This search looks for the biaxial strain in the (0001) plane at which the strain normal to the plane of HgPbO3 (R32) equals 2.75 % within 0.30 %. Each run is a PBEsol calculation in CP2K. Only the following settings can be used for a run: -2, -1, +1 and +2 %.

At -1 %, the first calculation yields 1.28 %.

The value so far is too low. Since a crystal that is stretched in a plane usually gets thinner across it, I moved to -2 %, which gave 2.65 %.

This result is close enough to the target of 2.75 %, and I end the search after two runs.